The task in this entry is to find the strain along [001] under uniaxial stress at which the transverse strain of Si2Ge3Sn (I-4m2) comes to 0.221 %, with a tolerance of 0.030 %. I use PET-OMat-S in UPET. Only the settings -1, -0.5, +0.5 and +1 % are open to calculation.

I start at +0.5 % and obtain −0.074 %. Because a crystal that is stretched in one direction usually shrinks across it, a value that is too low tells me which side to search. I choose −1 % and obtain 0.383 %. Drawing a straight line through the two latest results, I expect the target at roughly −0.47 %. The nearest setting I can use is −0.5 %. It gives 0.225 %. The result falls inside the tolerance, and I stop the search at this point.